Among 9 films with (10-10) faces that contain sulfur, one with a band gap of 2.827 eV (tolerance 0.090 eV) is sought. The band gap is calculated candidate by candidate using r2SCAN in VASP 6.6.1.

The mean nearest-neighbour distance of each candidate, known from earlier calculations, is listed below.

```json
[
  {"candidate": "CdPbSeS(10-10)", "crystal structure": "P6_3mc", "film": "10.7 Å", "mean nearest-neighbour distance (Å)": 2.6567},
  {"candidate": "ZnS(10-10)", "crystal structure": "wurtzite", "film": "13.1 Å", "mean nearest-neighbour distance (Å)": 2.2878},
  {"candidate": "CdS(10-10)", "crystal structure": "wurtzite", "film": "7.1 Å", "mean nearest-neighbour distance (Å)": 2.4686},
  {"candidate": "BeS(10-10)", "crystal structure": "wurtzite", "film": "14.8 Å", "mean nearest-neighbour distance (Å)": 2.0665},
  {"candidate": "MgPb3S4(10-10)", "crystal structure": "R-3m", "film": "3.5 Å", "mean nearest-neighbour distance (Å)": 2.5602},
  {"candidate": "HgS(10-10)", "crystal structure": "wurtzite", "film": "10.8 Å", "mean nearest-neighbour distance (Å)": 2.5025},
  {"candidate": "ZnPbSeS(10-10)", "crystal structure": "P6_3mc", "film": "6.8 Å", "mean nearest-neighbour distance (Å)": 2.4935},
  {"candidate": "Cd2SeS(10-10)", "crystal structure": "P6_3mc", "film": "11.0 Å", "mean nearest-neighbour distance (Å)": 2.5229},
  {"candidate": "NiS(10-10)", "crystal structure": "NiAs type", "film": "5.9 Å", "mean nearest-neighbour distance (Å)": 2.3007}
]
```

Among films with (10-10) faces that contain sulfur, a larger mean nearest-neighbour distance has mostly gone with a smaller band gap in earlier results. The search uses this to pick the next candidate. First, CdS(10-10) is calculated: 2.018 eV. The result falls short of the target, so a crystal with a smaller mean nearest-neighbour distance is needed. ZnS(10-10), with 2.2878 Å, gives 2.795 eV. At 2.795 eV, ZnS(10-10) falls within the tolerance, and the search ends after two runs.